Question: which of 10 crystals of space group I4_1/amd reaches a band gap of 2.057 eV, within 0.090 eV? I answer it one calculation at a time, with LDA in Quantum ESPRESSO. All structures had been relaxed with PBE first. Each candidate with its known mean atomic mass:

| candidate | mean atomic mass (u) |
|---|---|
| HfO2 | 70.2 |
| TiO2 | 26.6 |
| NbW | 138.4 |
| CaCrO4 | 26.0 |
| ScAgSe2 | 77.7 |
| CaCu2O2 | 39.8 |
| Cu2PbO2 | 73.3 |
| BaCu2O2 | 59.3 |
| SrCu2O2 | 49.3 |
| PdO2 | 46.1 |

Among crystals of space group I4_1/amd, a higher mean atomic mass has mostly gone with a smaller band gap in earlier results. This guides my choice.

I begin with BaCu2O2 and get a band gap of 1.410 eV. Below target. The next choice is CaCu2O2, with a lower mean atomic mass of 39.8 u, giving 1.537 eV. Too low a result was obtained, and the next candidate, TiO2, was picked for its lower mean atomic mass of 26.6 u. Its result is 2.021 eV. This is the crystal I was looking for.